Finding the right strain along [110] under uniaxial stress for a chosen mean nearest-neighbour distance in ZrHfO4 (P-4m2)

At which strain along [110] under uniaxial stress does the mean nearest-neighbour distance of ZrHfO4 (P-4m2) reach 2.081 Å, within 0.001 Å? Calculations with PBE in VASP can answer this. Runs were possible at a fixed set of settings only. These were 0, +1, +2 and +3 %.

The search begins at 0 %, with a result of 2.072 Å.

The current value is too low. Here the physics helps, since stretching a crystal usually moves its atoms apart. The next setting is therefore +1 %. It gives 2.075 Å.

Fitting a straight line to the last two runs gives about +3.0 %. So the next run is at +3 %. It gives 2.081 Å.

The result at +3 %, 2.081 Å, is within range of 2.081 Å. So +3 % is the answer, after three runs.